Determination of the biaxial strain in the (111) plane at which Ca3SbN (Pm-3m) attains a specified density

Which biaxial strain in the (111) plane gives Ca3SbN (Pm-3m) a density of 3.93 g/cm³, to a tolerance of 0.01 g/cm³? Runs with PBE+D4 in CP2K 2026.2 settle the question. Only the settings -3, -2, -1 and 0 % may be used for the runs.

Starting at −1 %, one obtains 3.79 g/cm³.

It is known that stretching a crystal usually lowers its density. With the current value too low, the appropriate next setting is therefore −3 %, giving 3.92 g/cm³.

This falls within the tolerance of the target, so the search ends.